# Choosing the strain along [010] under uniaxial stress for a set volume per atom in Zn4TeSe2S (Cm)

This search looks for the strain along [010] under uniaxial stress that gives Zn4TeSe2S (Cm) a volume per atom of 23.021 Å³ ± 0.020 Å³. The runs are made with r2SCAN in VASP 6.6.1. The available settings are limited to -2.4, -1.2, 0, +1.2 and +2.4 %.

The search begins at 0 %, which gives 23.288 Å³.

So far the value is too high. It is known that stretching a crystal usually gives it more volume. This points to −2.4 % as the next setting. The result is 23.029 Å³. This meets the target of 23.021 Å³. The search took two runs.